## Target volume per atom of AlRu2Mo (Heusler): scan over pressure

The aim was to find the pressure at which the volume per atom of AlRu2Mo (Heusler) reached 13.70 Å³, within 0.02 Å³. This was answered with r2SCAN+rVV10 calculations in VASP. Only the settings 0, 3, 6 and 9 GPa were available for the runs.

At 3 GPa, the first run gave 13.85 Å³. Because pressure lowers the volume per atom and the value so far was too high, the setting 9 GPa was tried next. It gave 13.57 Å³. The last two runs, joined by a straight line, met the target near 6.2 GPa. The next run used 6 GPa, as near as was available, and gave 13.70 Å³. This was within the tolerance, and the search ended after three runs.